Screening crystals that contain germanium by minimum direct gap

The task is to find which of 12 crystals that contain germanium has a minimum direct gap of 1.478 eV, give or take 0.090 eV. Each candidate is calculated in turn with LDA (VWN), using FLEUR. Before these calculations, each structure was relaxed with another method, PBEsol.

To guide the choice, the table below gives the mean atomic mass of each candidate, which is known in advance.

```json
[
  {"candidate": "GeTe", "structure": "rock salt", "mean atomic mass (u)": 100},
  {"candidate": "GeSn3O8", "structure": "C2/m", "mean atomic mass (u)": 46},
  {"candidate": "TiGe", "structure": "zinc blende", "mean atomic mass (u)": 60},
  {"candidate": "SiGe2", "structure": "P-3m1", "mean atomic mass (u)": 58},
  {"candidate": "ZrTiGe2O6", "structure": "Fm-3m", "mean atomic mass (u)": 38},
  {"candidate": "Zr3Ge3N8", "structure": "R-3m", "mean atomic mass (u)": 43},
  {"candidate": "ZrPtGe", "structure": "half-Heusler", "mean atomic mass (u)": 120},
  {"candidate": "Si2GeSnO8", "structure": "Cmm2", "mean atomic mass (u)": 31},
  {"candidate": "Si2GeSnO8", "structure": "Immm", "mean atomic mass (u)": 31},
  {"candidate": "Mg4SiGeO8", "structure": "F-43m", "mean atomic mass (u)": 23},
  {"candidate": "SiGe", "structure": "Pmma", "mean atomic mass (u)": 50},
  {"candidate": "HfGeO4", "structure": "Cmmm", "mean atomic mass (u)": 53}
]
```

Earlier results for crystals that contain germanium show that those with a higher mean atomic mass mostly have a smaller minimum direct gap. This trend guides the choice among the candidates.

The calculation for TiGe, the first candidate, gives 0.152 eV.

The result is below the target. Turning to a crystal with a lower mean atomic mass, we pick Mg4SiGeO8 (23 u) and get 3.885 eV.

A linear estimate from the two latest results suggests a mean atomic mass of roughly 47 u. Among those not yet tried, GeSn3O8 is nearest, with 46 u. Its result is 0.820 eV.

Joining the last two results with a straight line points to a mean atomic mass near 41 u. The closest remaining candidate is Zr3Ge3N8, at 43 u, which yields 1.420 eV.

This is close enough to the target of 1.478 eV, so this crystal is the one the search was looking for, found after four runs.